The question is what biaxial strain in the (001) plane brings the maximum zone-centre phonon frequency without LO shift of InN (rock salt) to 276 cm⁻¹, give or take 4 cm⁻¹. It is settled by PBEsol calculations in VASP. Calculations are limited to -2.4, -1.6, -0.8 and 0 %.

The first run, at -2.4 %, gives 361 cm⁻¹. The first run used the setting at one end of the range, and its value was too high. Only settings on one side remain, so -1.6 % is next. It gives 333 cm⁻¹. On a linear estimate the target lies at about +0.03 %. The nearest setting that can be used is 0 %. It gives 277 cm⁻¹. That meets the target of 276 cm⁻¹ within the tolerance, so no further runs are needed.